For 14 crystals that contain titanium, the elastic constant C11 is calculated successively with r2SCAN in the unnamed code until one is found with a value of 99 GPa, within 20 GPa.

Earlier calculations provide the formation energy of each candidate, as listed in the following table.

| candidate | formation energy (eV/atom) |
|---|---|
| TiTaAl2 (P4/mmm) | -0.366 |
| Hf2TiC2N (P3m1) | -1.390 |
| Ti2AsC (R-3m) | -0.965 |
| Ti2Pt2SiGe (P-4m2) | -1.022 |
| Ti2NbPt (Heusler) | -0.577 |
| ZrHfTi2N4 (P4mm) | -1.889 |
| Zr2HfTiN4 (I-4m2) | -1.894 |
| Ti5Se4 (I4/m) | -1.186 |
| TiAl2Rh (P-6m2) | -0.554 |
| Ti3Co4Cu (R-3m) | -0.239 |
| Li2TiAl (Heusler) | 0.086 |
| Ca2ZrTiO6 (P4/mmm) | -3.370 |
| HfTi2N3 (I4/mmm) | -1.913 |
| Ti3NbN4 (P4/mmm) | -1.734 |

Among crystals that contain titanium, previous calculations indicate that a higher formation energy generally accompanies a lower elastic constant C11. The search is directed accordingly. For Zr2HfTiN4, the first candidate, the elastic constant C11 is found to be 571 GPa. The value lies above the target. The next candidate is therefore Li2TiAl, with a higher formation energy of 0.086 eV/atom, and its calculation yields 96 GPa. The value lies within the tolerance of the target, and the crystal sought has been identified after two runs.